**A screen of films with (100) faces that contain tellurium for a desired electron affinity**

The question addressed here is which of 14 films with (100) faces that contain tellurium has an electron affinity of 4.186 eV, within 0.050 eV. The electron affinity is calculated with PBEsol in VASP for one candidate at a time. The band gap of each candidate, known from earlier calculations, is listed in the following table.

| candidate | crystal structure | film | band gap (eV) |
|---|---|---|---|
| Zn3TeSeS(100) | Imm2 | 4.0 Å | 1.912 |
| ZnCdHgTe3(100) | Imm2 | 9.0 Å | 1.091 |
| SnPb3Te2Se2(100) | C2/m | 21.6 Å | 0.206 |
| Ge2Sb2Te5(100) | P-1 | 10.2 Å | 0.179 |
| GaInTe5(100) | I-4 | 7.9 Å | 1.178 |
| Pb5Te2Se3(100) | C2/m | 6.4 Å | 0.799 |
| Na2CdSnTe4(100) | I-42m | 4.1 Å | 1.325 |
| TeO2(100) | P4_32_12 | 9.6 Å | 2.665 |
| IrSbTe(100) | Pca2_1 | 16.0 Å | 0.224 |
| Zn5TeSeS3(100) | Imm2 | 7.9 Å | 1.497 |
| LaAlTe3(100) | I-4m2 | 4.4 Å | 0.479 |
| NbBiTe4(100) | Pmn2_1 | 7.6 Å | 0.309 |
| Sc2TeSe2(100) | I-4m2 | 8.2 Å | 0.302 |
| CdHg4Te5(100) | I-4m2 | 9.2 Å | 0.695 |

For films with (100) faces that contain tellurium, earlier results indicate that a larger band gap mostly comes with a smaller electron affinity. This relation is used to direct the search. Starting with ZnCdHgTe3(100), the calculation gives an electron affinity of 3.976 eV. The result lies below the target, so the next candidate should have a smaller band gap. This is Pb5Te2Se3(100), whose band gap is 0.799 eV, and it yields 3.890 eV. Contrary to what the rule of thumb suggests, the value for Pb5Te2Se3(100) lies further from the target, and the band gap clearly does not account for everything. The search proceeds nonetheless. With the value too low, the next choice is NbBiTe4(100), which has a smaller band gap of 0.309 eV and gives 4.520 eV. A straight line through the last two results puts the target at a band gap of about 0.569 eV. Among the remaining candidates, LaAlTe3(100) comes nearest, with 0.479 eV, and it gives 4.165 eV. This crystal is therefore the one that was sought, and the search ends here.